Screening crystals that contain nitrogen for a chosen value of the bulk modulus

Using PET-OMAD-S in UPET 0.3.1, we calculate the bulk modulus of 13 crystals that contain nitrogen one at a time until one comes to 122 GPa, within 7 GPa.

The formation energy of each candidate is known from earlier calculations and is listed below.

```json
[
  {"candidate": "Zr2TiN3", "structure": "I4/mmm", "formation energy (eV/atom)": -1.92},
  {"candidate": "Sr6TeCN2", "structure": "P4/mmm", "formation energy (eV/atom)": -0.42},
  {"candidate": "Y3Sc2InN6", "structure": "P3m1", "formation energy (eV/atom)": -1.57},
  {"candidate": "TaNb2CN2", "structure": "Pm", "formation energy (eV/atom)": -0.96},
  {"candidate": "Al2Ga2SbN3", "structure": "Cm", "formation energy (eV/atom)": -0.43},
  {"candidate": "InAg2IN2", "structure": "I-4m2", "formation energy (eV/atom)": 0.52},
  {"candidate": "CdGeN2", "structure": "P3m1", "formation energy (eV/atom)": 0.20},
  {"candidate": "Zr2Nb3C2N3", "structure": "Cm", "formation energy (eV/atom)": -1.21},
  {"candidate": "Zr4HfCN4", "structure": "Imm2", "formation energy (eV/atom)": -1.79},
  {"candidate": "HfSi3GeSnN8", "structure": "Pm", "formation energy (eV/atom)": -0.81},
  {"candidate": "Y6GaInN8", "structure": "C2/m", "formation energy (eV/atom)": -1.38},
  {"candidate": "Ti2NbCN2", "structure": "P3m1", "formation energy (eV/atom)": -1.47},
  {"candidate": "TiNb2CN2", "structure": "Pm", "formation energy (eV/atom)": -1.00}
]
```

For crystals that contain nitrogen, previous results suggest that the bulk modulus is mostly lower where the formation energy is higher. The choice is guided by this. We start with Y6GaInN8, whose bulk modulus comes out as 164 GPa. The value exceeds the target, so we turn to a crystal with a higher formation energy. For TaNb2CN2, at -0.96 eV/atom, the result is 278 GPa. The result for TaNb2CN2 moved away from the target, against the rule of thumb, so the formation energy is evidently not all that counts. We continue the search. To bring the value down, we pick InAg2IN2, whose formation energy of 0.52 eV/atom is higher. This yields 101 GPa. The linear estimate from the last two results places the target near a formation energy of 0.34 eV/atom. The closest remaining candidate is CdGeN2, at 0.20 eV/atom, which yields 127 GPa. This result is within the tolerance of the target value, so the search stops, having needed four runs.